One of 14 crystals of three elements is to be identified whose maximum zone-centre phonon frequency without LO shift comes to 717.69 cm⁻¹, within 20.00 cm⁻¹. The candidates are calculated in turn with PET-OMAD-S in UPET. Values of the volume per atom are available for every candidate from prior calculations. They are given in the table.

```
candidate,volume per atom (Å³)
AlCuIr2 (P4/mmm),12.971
ScCuAs2 (P4/nmm),16.357
Si4SnC5 (R3m),11.406
Cs3AuSe (P6_3/mmc),52.694
Ge3SnSe4 (C2/m),22.633
HfNb3C4 (P-43m),14.242
LiAu2As2 (I4/mmm),20.392
AgPbB (P6_3/mmc),19.183
PdSeS (Pca2_1),19.770
TaWGe4 (Cmmm),15.386
CaAl2Si2 (P-3m1),20.615
Ga3In2Sb5 (R3m),30.934
Ti3PbB (Pm-3m),16.052
AgSn2Pb2 (Ccc2),26.607
```

Earlier results for crystals of three elements show that those with a larger volume per atom mostly have a lower maximum zone-centre phonon frequency without LO shift. This guides the choice of the next candidate. For Si4SnC5, the first candidate, the calculation gives 899.65 cm⁻¹. The value lies above the target. Choosing a larger volume per atom, the next candidate is PdSeS at 19.770 Å³, giving 368.68 cm⁻¹. The last two results, connected by a straight line, point to a volume per atom of about 14.272 Å³. The next candidate is therefore HfNb3C4, whose volume per atom of 14.242 Å³ is closest. Its result is 704.50 cm⁻¹. This crystal is therefore the one sought, and the search ends.